Pressure and the lattice parameter c of Ba2CdTeS6 (I4/m)

The aim of this series of runs is to find the pressure at which the lattice parameter c of Ba2CdTeS6 (I4/m) reaches 11.348 Å, within 0.020 Å. Each run is an LDA calculation in SIESTA. Calculations in this data set can be run only at 0, 1.5, 3 and 4.5 GPa, and no intermediate settings are available.

The first run, at 0 GPa, gives 11.486 Å. The result up to here was too high. Given that pressure usually shortens the lattice parameters, the appropriate next setting was 3 GPa, and it gave 11.231 Å. A linear estimate from the last two runs places the target near 1.6 GPa, so the next run is made at the nearest available setting, 1.5 GPa. It yields 11.347 Å. This meets the target of 11.348 Å within the tolerance, and the search stopped after three runs in total.